Using PBE in CP2K, I looked for the pressure at which the lattice parameter c of TaNbO4 (Cmmm) equals 2.8847 Å to within 0.0020 Å. The settings available to me were limited to 0, 3, 6 and 9 GPa.

The first calculation, at 0 GPa, comes out at 2.9333 Å. So far the value was too high. It is well established that pressure usually shortens the lattice parameters, so the next setting to try was 6 GPa, and it gave 2.9014 Å. The linear estimate from the last two runs is about 9.1 GPa. The nearest setting I can use is 9 GPa, which gives 2.8853 Å. Since this is within the tolerance, there was no need for another run.